We sought the biaxial strain in the (10-10) plane at which the volume per atom of NaLiNb2O6 (R3) reaches 11.65 Å³, within 0.02 Å³, using PBE calculations in VASP. Only the settings -1, -0.5, 0, +0.5 and +1 % can be computed.

We started at 0 % and obtained 11.76 Å³.

So far the result is too high. It is known that stretching a crystal usually gives it more volume. The search therefore moves to −1 %. There the value is 11.60 Å³.

The last two runs define a straight line that meets the target at roughly −0.69 %. The nearest setting we could use was −0.5 %, and it gave 11.68 Å³.

The search ends without a suitable setting. The neighbouring settings −1 % and −0.5 % bracket the target of 11.65 Å³. Both results lie outside the tolerance. The nearer result is 11.68 Å³, obtained at −0.5 %. Linear interpolation places the target at about −0.69 %.